Candidates are drawn from 10 crystals that contain indium, and for each in turn the minimum direct gap is calculated with RPBE in VASP. The aim is a value of 2.86 eV, within 0.09 eV. All structures used here had first been relaxed with PBE. The known mean atomic masses of the candidates are as follows.

```
candidate  structure  mean atomic mass (u)
GaInS3           R3c                 56.14
Y2InN3        I4/mmm                 55.78
InAlN2          P3m1                 42.45
ScInO3           R3c                 41.55
AlGaIn2S6         R3                 51.87
Sc2AlInN4         Cm                 35.97
AlIn2BN4          Cm                 40.43
Al2InN3       I4/mmm                 35.13
AlGaIn2O6         R3                 42.23
AlIn2AsP2       Imm2                 65.58
```

Earlier results for crystals that contain indium show that those with a higher mean atomic mass mostly have a smaller minimum direct gap. This guides the choice of candidate.

Starting with AlGaIn2O6, one obtains 2.08 eV.

The result falls short of the target. The next candidate is therefore Al2InN3, whose mean atomic mass is lower at 35.13 u, and it yields 2.85 eV.

With the target of 2.86 eV met within the tolerance, the search ends here, after two runs, with this crystal.